Solution: the thickness of a film with (101) faces needed for a given ionisation energy of NaGaTe2 (I4/mcm)

Problem: find the thickness of a film with (101) faces for which the ionisation energy of NaGaTe2 (I4/mcm) is 5.248 eV, within 0.006 eV. Method: calculations with HSE06@PBE, carried out in GPAW 26.7.0. The crystal structures were relaxed beforehand with PBEsol. Calculations can only be carried out at the following settings: 7.8, 10.4, 13 and 15.5 Å.

A first run is made at 7.8 Å, and it gives 5.368 eV. Next comes 13 Å, which gives 5.320 eV. It is chosen because the first run, made at the extreme setting, gave a value that was too high, so only settings on the opposite side are left to try. The direction was right, the step too short. A run at 15.5 Å, further in the same direction, gives 5.250 eV. Since this value lies within the tolerance, no further run is needed.